**Which biaxial strain in the (001) plane gives YZn (CsCl type) the wanted volume per atom**

At which biaxial strain in the (001) plane does the volume per atom of YZn (CsCl type) reach 22.070 Å³, within 0.040 Å³? We answer this with PBEsol calculations in the unnamed plane-wave code. Only the settings -2, -1, 0, +1 and +2 % can be computed, and the search is restricted to them.

The search begins at −1 %, which gives 21.629 Å³.
The value so far is too low. Since stretching a crystal usually gives it more volume, the next run moves to +1 %. It gives 22.050 Å³.
With this, the target is met and the search is complete.